Screening films that contain magnesium for a target ionisation energy

Of 8 films that contain magnesium, which reaches an ionisation energy of 6.4 eV (tolerance 0.1 eV)? Each candidate is calculated in turn with PBE+D3(BJ) in VASP. Structures: relaxed with PBE before these calculations.

Candidates and their band gap from prior calculations:

| candidate | crystal structure | film | band gap (eV) |
|---|---|---|---|
| MgZn2O3(11-20) | P3m1 | 6.5 Å | 1.81 |
| MgO(110) | rock salt | 22.5 Å | 2.11 |
| SrMgF4(010) | Cmc2_1 | 22.1 Å | 6.31 |
| MgSiO3(100) | C2/m | 5.2 Å | 2.78 |
| MgCdS2(11-20) | P3m1 | 4.1 Å | 2.92 |
| BaMgAg2O4(001) | – | 9 Å, Mg at the surface | 0.55 |
| MgCdSe2(11-20) | P3m1 | 8.6 Å | 2.06 |
| MgZnO2(11-20) | R-3m | 4.6 Å | 0.22 |

The choice of candidate relies on earlier results for films that contain magnesium, in which a larger band gap mostly came with a higher ionisation energy.

Run 1: MgZnO2(11-20). Result 4.3 eV. A larger band gap should raise the result. Candidate MgCdS2(11-20) (2.92 eV) gives 6.4 eV. This crystal meets the target within tolerance, found after two runs. End of search.